Which biaxial strain in the (001) plane brings the volume per atom of Co2Ni2Si3Ge (Pm) to 13.138 Å³, within 0.010 Å³? Calculations with GFN1-xTB, carried out in tblite 0.8.0, settle this. The settings open to calculation are 0, +0.8, +1.6 and +2.4 %.

The search starts at 0 %, where the value is 12.903 Å³. The current value is too low. Since stretching a crystal usually gives it more volume, the setting should move accordingly. The next run uses +1.6 %. Its value is 13.070 Å³. A straight line through the last two runs reaches the target at about +2.25 %. The nearest available setting is +2.4 %, and it gives 13.145 Å³. This meets the target of 13.138 Å³ within the tolerance. The search stops after three runs.